The biaxial strain in the (0001) plane at which AlGa3B4P4N4 (P-6m2) attains a specified density

For AlGa3B4P4N4 (P-6m2), the question is which biaxial strain in the (0001) plane yields a density of 3.22 g/cm³, within 0.01 g/cm³. The answer is sought through PET-OMat-S+D3(BJ) calculations performed with UPET. The admissible settings are limited to 0, +1, +2 and +3 %.

Starting at 0 %, the value obtained is 3.30 g/cm³. At this stage the result is too high. It is known that stretching a crystal usually lowers its density. The search therefore moves to +1 %, where the value is 3.22 g/cm³. The target is thereby reached within the tolerance, which ends the search after a total of two runs.